Calculations with HSEsol in VASP are used to identify which of 12 crystals that contain oxygen reaches a band gap of 2.09 eV, within 0.20 eV. The candidates are treated one at a time. The crystal structures used here had previously been relaxed with PBE. The mean atomic mass is already known for each candidate and is listed in the following table.

\begin{tabular}{lrr}
\hline
candidate & structure & mean atomic mass (u) \\
\hline
NaInO2 & R-3m & 42.5 \\
Ba2HfMnO6 & P4/mmm & 60.4 \\
ZrSiO4 & P2 & 30.6 \\
NaCuO & P4/mmm & 34.2 \\
InAgO2 & R-3m & 63.7 \\
NaBiO2 & P6\_3/mmc & 66.0 \\
ScAlO3 & R3c & 24.0 \\
CaTiO3 & Amm2 & 27.2 \\
Ba3HfTi2O9 & P-3m1 & 55.3 \\
ZrTiO4 & I-4m2 & 33.8 \\
ZrHfO4 & P-4m2 & 55.6 \\
Li2BiSbO6 & P4/m & 44.1 \\
\hline
\end{tabular}

Previous results for crystals that contain oxygen reveal that the mean atomic mass and the band gap tend to move in opposite directions, those with a higher mean atomic mass mostly having a smaller band gap. This helps to narrow the search. For Ba2HfMnO6, the first crystal examined, the result is 0.00 eV. Since the value is too low, the next candidate should have a lower mean atomic mass. Li2BiSbO6, with 44.1 u, gives 0.89 eV. The result falls short of the target, and the search turns to a lower mean atomic mass. The choice is NaCuO, at 34.2 u, which yields 2.03 eV. This crystal fulfils the requirement, and no further candidates need to be examined.